## Searching crystals that contain aluminium for a target maximum zone-centre phonon frequency without LO shift

The target is a maximum zone-centre phonon frequency without LO shift of 734 cm⁻¹ with a tolerance of 20 cm⁻¹, among 13 crystals that contain aluminium. Calculations use PBE+D3(BJ) in SIESTA 5.4.2, one candidate at a time.

The table lists the mean nearest-neighbour distance of each candidate, taken from earlier calculations.

```
candidate      structure  mean nearest-neighbour distance (Å)
AlInO3              R-3c                                 1.96
AlGa2In2Sb5         Imm2                                 2.71
GaAlP2              P3m1                                 2.37
Al2AsP               R3m                                 2.40
Al3InP4            P-43m                                 2.40
AlInCu2O4          P-3m1                                 1.91
AlP          zinc blende                                 2.37
ZnAl2SnO6          P-3m1                                 1.91
GaAlAs2             P3m1                                 2.47
LaAlO3              R-3c                                 2.03
AlGaO3              R-3c                                 1.86
AlGa2P2N            Imm2                                 2.18
AlGa3In2Sb6         P3m1                                 2.70
```

Among crystals that contain aluminium, a larger mean nearest-neighbour distance has mostly gone with a lower maximum zone-centre phonon frequency without LO shift in earlier results, and the search uses this.

1. The first calculation, for AlGa3In2Sb6, gives a maximum zone-centre phonon frequency without LO shift of 322 cm⁻¹.
2. The result lies below the target. A crystal with a smaller mean nearest-neighbour distance comes next, AlInO3 (1.96 Å), and gives 705 cm⁻¹.
3. The last result is below the target, so AlInCu2O4 follows, whose mean nearest-neighbour distance of 1.91 Å is smaller. It yields 740 cm⁻¹.

The result meets the target, so this crystal ends the search.